## Screening crystals that contain germanium for a target mean nearest-neighbour distance

The task is to identify, among 13 crystals that contain germanium, one with a mean nearest-neighbour distance of 2.66 Å within 0.04 Å. Calculations with MACE-MPA-0 in MACE are carried out for one candidate at a time.

The search can draw on the mean atomic mass, which is known for each candidate and listed below.

| candidate | structure | mean atomic mass (u) |
|---|---|---|
| ZrPtGe3S7 | I4mm | 61 |
| SiGe2Sn | P-4m2 | 73 |
| Si2GeSnO8 | C2 | 31 |
| Mg4SiGe2SnN8 | P1 | 31 |
| CsGeI3 | P4/mbm | 117 |
| Ge4Sn | C2/m | 82 |
| SiGeN2O | P2_1 | 29 |
| CrFeSiGe | P2_1 | 52 |
| HfFe5Ge2Sn2 | Cm | 84 |
| VGe2Sn | P-4m2 | 79 |
| Ge2Sn3O10 | Cmmm | 44 |
| ZrGeO4 | P-4m2 | 38 |
| Mg4SiGe | P4/mmm | 33 |

Among crystals that contain germanium, earlier results indicate that a higher mean atomic mass mostly goes with a larger mean nearest-neighbour distance. The selection of candidates is guided accordingly. The first candidate is Ge2Sn3O10, whose mean nearest-neighbour distance comes out as 1.96 Å. As the value is too low, the search moved to a higher mean atomic mass, taking Ge4Sn (82 u). The outcome was 2.52 Å. A straight line through the last two results places the target at a mean atomic mass of about 92 u. Of the remaining candidates, HfFe5Ge2Sn2 comes nearest, at 84 u, and it gave 2.54 Å. The last result is too low, so a crystal with a higher mean atomic mass was taken next: CsGeI3, with a mean atomic mass of 117 u. It gave 3.26 Å. The search now ends without a result. According to the results so far and the rule that directed the search, a mean atomic mass between 84 u and 117 u would be needed. None of the candidates not yet tried has a value in that range. The closest result belongs to HfFe5Ge2Sn2, with 2.54 Å.